## Finding the biaxial strain in the (100) plane at which Rb2Au2I5Cl (Cm) reaches a target band gap

For Rb2Au2I5Cl (Cm), we searched for the biaxial strain in the (100) plane yielding a band gap of 0.52 eV within 0.01 eV, with each run calculated at the r2SCAN level in GPAW 26.7.0. Runs can be carried out only at -3, -2, -1 and 0 %, with no intermediate settings.

The search starts at 0 % with a result of 0.71 eV. With the first run placed at one end of the range of settings and its result too high, all remaining candidates lie on a single side. Among them, -1 % comes next, and it gives 0.61 eV. From a straight line through the last two points, the target should lie at roughly -1.9 %. The run at -2 %, the nearest setting available, yields 0.52 eV. This agrees with the target of 0.52 eV within the tolerance, and the search therefore ends here.